The question is at which strain along [100] under uniaxial stress the band gap of Mg2Zn2Si4P3N5 (P1) reaches 2.30 eV, within 0.02 eV. We answer it with r2SCAN calculations in the unnamed code. We took the structures as relaxed with PBE and then ran the calculations on them. Runs exist for -2, -1, 0, +1 and +2 %. Those are the only settings we can pick from.

We start at 0 % and get 2.11 eV.

That's under the target, and a single run doesn't show the direction. So we try +2 %, and that gives 2.31 eV.

That is within the tolerance, so the search ends here, after two runs.

If we interpolate between the runs, exactly 2.30 eV would come at about +1.90 %.